We look for a crystal among 9 crystals that contain magnesium with a bulk modulus of 148.27 GPa. A result within 4.00 GPa counts. Each candidate is calculated on its own with PBE in VASP. For each candidate, the volume per atom is already known from earlier calculations. The table shows these values.

```
candidate     structure  volume per atom (Å³)
MgZn2Se2S         P-3m1                 18.94
Mg3Cd3SeS5         P3m1                 25.19
Mg6SiSn2           Immm                 24.61
Mg2Zn2SiGeO8       Imm2                 10.22
Y2MgS4            P-6m2                 28.31
Mg3PN              Pnma                 14.69
Mg5ZnSe6           Cmmm                 20.63
Mg2GeO4           P-3m1                 11.36
Li3Mg2             C2/m                 20.71
```

Earlier results for crystals that contain magnesium show a trend. Those with a larger volume per atom mostly have a lower bulk modulus. I used this to choose the next candidate.

For Y2MgS4, the first candidate, we get 53.46 GPa.

The result is below the target. The next candidate should have a smaller volume per atom. We choose Mg3PN, at 14.69 Å³. It gives 89.48 GPa.

This is too low. So we pick a crystal with a smaller volume per atom: Mg2Zn2SiGeO8, with 10.22 Å³. It gives 169.48 GPa.

We draw a straight line through the last two results. It meets the target at a volume per atom of about 11.41 Å³. The nearest remaining crystal is Mg2GeO4 (11.36 Å³). Its result is 107.22 GPa.

At this point no candidate is left to try in the expected range. The search rule and the earlier results put the volume per atom of the wanted crystal between 10.22 Å³ and 11.36 Å³. The closest we found was Mg2Zn2SiGeO8, at 169.48 GPa. The search ends without a crystal that fits.